## Finding the biaxial strain in its plane at which MoS2 (single layer) reaches a set band gap

Goal: a band gap of 2.25 eV for MoS2 (single layer), within 0.01 eV, by adjusting the biaxial strain in its plane. All runs use HSE06 in Quantum ESPRESSO. The crystal structures used here had been relaxed beforehand with PBEsol. The workflow only runs at a fixed set of settings, so I can choose among 0, +0.5, +1 and +1.5 % and no other values.

The first run, at +1 %, gives 2.15 eV.

The value is below the target. With a single run I cannot tell which direction raises it, so I try +0.5 % next and get 2.25 eV.

That is within the tolerance, so the search stops here.